### Target mean nearest-neighbour distance for ZnS (R3m): search over biaxial strain in the (0001) plane

At which biaxial strain in the (0001) plane does the mean nearest-neighbour distance of ZnS (R3m) come to 2.3424 Å, within 0.0004 Å? Calculations with PET-MAD-S 1.6 in UPET are used to answer this. Calculations are available only at the following settings: 0, +1.5, +3 and +4.5 %.

Run 1 is made at 0 % and gives 2.3340 Å. It is known that stretching a crystal usually moves its atoms apart. As the value was too low, the search moved to +3 %, and the result was 2.3427 Å. This meets the target within the tolerance. In total, two runs were needed.